Biaxial strain in the (0001) plane as a means of setting the mean nearest-neighbour distance of Al2GaInP4 (R3m)

This study seeks the biaxial strain in the (0001) plane that brings the mean nearest-neighbour distance of Al2GaInP4 (R3m) to 2.371 Å, within 0.001 Å, by means of PBEsol calculations with the unnamed code. Calculations could be carried out only at -3, -2, -1 and 0 %.

The first run, at 0 %, gives 2.379 Å. The current value is too high. As stretching a crystal usually moves its atoms apart, the appropriate next setting is -2 %, for which the calculation returned 2.369 Å. Since the target is bracketed by the runs at -2 % and 0 %, an intermediate setting, -1 %, is chosen. It yields 2.375 Å. The target of 2.371 Å lies between the results for -2 % and -1 %, which are neighbouring settings, but neither result falls within the tolerance. The closer of the two is -2 %, at 2.369 Å. Linear interpolation between them reaches the target at approximately -1.7 %.